The task is to find, among 11 crystals of the WC type, one whose density equals 7.477 g/cm³ within 0.300 g/cm³. Each candidate is calculated in turn with UPET at the PET-MAD-S 1.6 level. Each candidate is listed with its mean atomic mass, which is known beforehand.

```json
[
  {"candidate": "MoC", "mean atomic mass (u)": 54},
  {"candidate": "CdAg", "mean atomic mass (u)": 110},
  {"candidate": "MnCo", "mean atomic mass (u)": 57},
  {"candidate": "TaN", "mean atomic mass (u)": 97},
  {"candidate": "AlCu", "mean atomic mass (u)": 45},
  {"candidate": "AlRu", "mean atomic mass (u)": 64},
  {"candidate": "MoSb", "mean atomic mass (u)": 109},
  {"candidate": "HgPb", "mean atomic mass (u)": 204},
  {"candidate": "MoP", "mean atomic mass (u)": 63},
  {"candidate": "CuPt", "mean atomic mass (u)": 129},
  {"candidate": "AuRu", "mean atomic mass (u)": 149}
]
```

In earlier results for crystals of the WC type, the mean atomic mass and the density mostly rise together: a higher mean atomic mass is accompanied by a higher density. The choice of candidates follows this trend.

1. Starting with AuRu, the result is 16.067 g/cm³.
2. As the value lies above the target, AlCu is selected, having a lower mean atomic mass of 45 u. It gives 5.646 g/cm³.
3. A straight line through the last two results puts the target at a mean atomic mass of about 63 u. Of the remaining candidates, MoP comes nearest (63 u) and gives 7.308 g/cm³.

The search is ended here, since this crystal is the one sought. It was found after three runs.